Identifying one of the magnesium-doped crystals that contain arsenic with a specified substitution energy

This entry records a search among 9 magnesium-doped crystals that contain arsenic for one with a substitution energy of 0.7 eV, to within 0.1 eV. Candidates are calculated one after another using PBEsol in GPAW. The table below lists the change in volume per atom of the candidates, taken from previous calculations.

\begin{tabular}{lrrr}
\hline
candidate & crystal structure & defect & change in volume (\%) \\
\hline
In3Sb2As & P3m1 & Mg-doped, cell of 24 atoms & -0.742 \\
AlInAsP & Pm & Mg-doped, cell of 24 atoms & -0.727 \\
GaInAs2 & P-4m2 & Mg-doped, cell of 32 atoms & -0.602 \\
Ga4InAs5 & R3m & Mg-doped, cell of 40 atoms & 0.394 \\
Ga3Sb2As & P3m1 & Mg-doped, cell of 24 atoms & 0.791 \\
Al5Ga2As7 & C2 & Mg-doped, cell of 28 atoms & 0.997 \\
Al2AsP & R3m & Mg-doped, cell of 28 atoms & 0.944 \\
Al6As5P & Pm & Mg-doped, cell of 24 atoms & 1.342 \\
GaAlAs2 & P3m1 & Mg-doped, cell of 32 atoms & 0.823 \\
\hline
\end{tabular}

Earlier results for magnesium-doped crystals that contain arsenic show that those with a larger change in volume per atom mostly have a higher substitution energy. This trend guides the choice of candidates here.

Starting with Mg-doped GaInAs2, the result was 0.0 eV. The value lies below the target. The next calculation was for Mg-doped GaAlAs2, which has a larger change in volume per atom (0.823 %), and the result was 0.7 eV. This identifies the crystal in question, and no further candidates were examined.